A target work function of 4.225 eV, with a tolerance of 0.020 eV, is set for InSb (I-4m2). The required thickness of a film with (100) faces is located by calculations with PBEsol in VASP 6.6.1. Calculations can be carried out at 8.7, 11.6, 14.5 and 17.4 Å and at no other settings.

A first run is made at 8.7 Å and gives 4.559 eV. The first run was made at one end of the available settings, and its value was too high. Only settings on one side remain, so 11.6 Å was run next. It gave 4.376 eV. As the last step fell short, the search continues in the same direction at 14.5 Å, where 4.327 eV is found. Since the target was approached but not reached, the next run is made further on, at 17.4 Å, giving 4.230 eV. The result is close enough to 4.225 eV, so the search is ended. In total, four runs were made.